# Targeting a prescribed mean nearest-neighbour distance of VAlHN2 (P-6m2) via the biaxial strain in the (0001) plane

We determine the biaxial strain in the (0001) plane at which the mean nearest-neighbour distance of VAlHN2 (P-6m2) reaches 1.8269 Å within 0.0020 Å, using PET-OMat-S calculations in UPET. Calculations are available only at the following settings: -1, 0, +1 and +2 %.

At 0 %, the initial calculation yields 1.8309 Å.

The result so far is too high. Given that stretching a crystal usually moves its atoms apart, −1 % is chosen next and yields 1.8221 Å. No setting meets the tolerance. The target of 1.8269 Å lies between the results for −1 % and 0 %, which are neighbouring settings, but neither result is close enough. The closest is 0 %, at 1.8309 Å. Linear interpolation between the two places the target at about −0.5 %.